Sought is the thickness of a film with (11-20) faces at which HfNbCN (R3m) has a surface energy of 2.75 J/m², within 0.01 J/m². Calculations with PET-OMat-S in UPET are used. Runs are restricted to 4.8, 6.4, 8 and 9.6 Å, and no other settings can be used.

A first run is made at 6.4 Å, giving 2.69 J/m². Since the result is too low and one run does not show the direction, 9.6 Å is tried next. The result is 2.64 J/m². The last step went the wrong way, so 4.8 Å, on the other side, is tried next. It gives 2.75 J/m². With this, 2.75 J/m² is matched within the tolerance after three runs, and the search is closed.